At which thickness of a film with (001) faces does the minimum direct gap of LiGaO2 (I4_1/amd) reach 2.160 eV, within 0.040 eV? This is answered by calculations with PBEsol in VASP 6.6.1. Within this protocol, a run can be made at each of 4.3, 6.4, 8.5 and 10.7 Å, and at no setting outside this list.

The first run, at 8.5 Å, gives 2.049 eV.

The value lies below the target, and a single point does not tell the direction, so we try 4.3 Å next and obtain 1.296 eV.

The value moved away from the target. We therefore go to the other side, to 10.7 Å, and obtain 2.152 eV.

That is within the tolerance, and no further run is needed.

The following table gathers the runs described so far, listed in the sequence in which they were performed.

| thickness (Å) | minimum direct gap (eV) |
|---|---|
| 8.5 | 2.049 |
| 4.3 | 1.296 |
| 10.7 | 2.152 |